Search over biaxial strain in the (100) plane for a chosen density of Ni3PdSi4 (Pm)

The task is to find the biaxial strain in the (100) plane at which the density of Ni3PdSi4 (Pm) reaches 6.197 g/cm³, within 0.009 g/cm³. Calculations with PBE in VASP answer this. Calculations are available only at -1, 0, +1 and +2 %.

At 0 %, the first run gives 6.323 g/cm³. A result that is too high calls for a change of setting. The change is chosen because stretching a crystal usually lowers its density. +2 % is taken next. It yields 6.194 g/cm³. This is within the tolerance. The search ends here. Interpolation between the runs puts exactly 6.197 g/cm³ at about +1.95 %.